## Screening crystals of three elements by formation energy

The task is to find which of 12 crystals of three elements has a formation energy of −0.65 eV/atom, within 0.10 eV/atom. The formation energy is calculated for one candidate at a time, with PBE in Quantum ESPRESSO 7.5.

For each candidate, the mean nearest-neighbour distance is known from previous calculations. The table collects these values.

| candidate | mean nearest-neighbour distance (Å) |
|---|---|
| TiReB (Fmmm) | 2.35 |
| HfNiGe (half-Heusler) | 2.54 |
| Ti2SiGe (C2/m) | 2.62 |
| Ge3Sn3As8 (R3) | 2.55 |
| NaLuO2 (I4_1/amd) | 2.22 |
| Si2CO6 (C222) | 1.49 |
| In3Ag3Sb2 (Pmm2) | 2.85 |
| Fe2NiPt (P2/m) | 2.60 |
| ScAuF4 (R-3m) | 2.18 |
| TiNbSi2 (P4/mmm) | 2.56 |
| Zn4P2S (P4/mmm) | 2.50 |
| Al3As2N (I-4m2) | 2.23 |

Among crystals of three elements, a larger mean nearest-neighbour distance mostly goes with a higher formation energy. Earlier results show this. The choice of candidate follows from it.

A first calculation for ScAuF4 gives −2.57 eV/atom. The result is too low. Next comes In3Ag3Sb2, with a larger mean nearest-neighbour distance of 2.85 Å. Its value is 0.06 eV/atom. Linear estimate: the target lies at a mean nearest-neighbour distance of about 2.67 Å. Among those left, Ti2SiGe is closest, with 2.62 Å. It gives −0.50 eV/atom. The last two results define a straight line. It reaches the target at a mean nearest-neighbour distance of roughly 2.56 Å. TiNbSi2, at 2.56 Å, is the nearest remaining crystal. It yields −0.35 eV/atom. For TiNbSi2, the value went the wrong way. The rule of thumb failed here. The mean nearest-neighbour distance alone does not decide. The search continues. Since the result is above the target, the next candidate should have a smaller mean nearest-neighbour distance. We choose Zn4P2S (2.50 Å), which gives −0.02 eV/atom. With Zn4P2S, the result drifted away from the target. So the mean nearest-neighbour distance is only a rough guide. The search goes on. Since the value is above the target, we try TiReB, with a smaller mean nearest-neighbour distance of 2.35 Å. This gives −0.60 eV/atom. That is the crystal looked for. No further candidates are needed.